This experiment determines, with PET-OMAD-S+D3(BJ) in UPET 0.3.1, the share of Ga replaced by Al at which Ga4In2As3P3 (Cm) has a lattice parameter c within 0.0008 Å of 10.5664 Å. No setting other than 0, 12.5, 62.5, 75 and 100 % can be used in the runs.

Starting at 100 %, the calculation yields 10.5711 Å.

The first run used an end setting of the range and its result was too high, so only settings on one side remain. The next is 75 %, which gives 10.5669 Å. The result agrees with the target of 10.5664 Å to within the tolerance, so the search is complete after two runs.